### Finding the pressure that gives Mo (bcc) its wanted electron mean free path at 300 K

At which pressure does the electron mean free path at 300 K of Mo (bcc) reach 14.24 nm, within 0.07 nm? Calculations with r2SCAN in the unnamed code answer this. The available runs use 0, 5, 10 and 15 GPa, and nothing lies in between.

The search begins at 0 GPa, which gives 13.25 nm. The search starts at the end of the available range, but the value there is too low. As a result, every remaining candidate lies on one side, and 10 GPa comes next. It yields 14.20 nm. With this value inside the tolerance, no further run is needed.